For TiAlPdAs (Pmn2_1), we look for the strain along [010] under uniaxial stress at which the volume per atom comes to 17.039 Å³ within 0.007 Å³. All runs use PBE and are done in VASP. Runs can be done at -0.8, 0, +0.8 and +1.6 %, but not at any setting in between or beyond.

At 0 %, the first result is 17.091 Å³. The value we have is too high, and we know that stretching a crystal usually gives it more volume. That points us to -0.8 %. This run gives 17.043 Å³. That is close enough to the target of 17.039 Å³, so the search ends after two runs.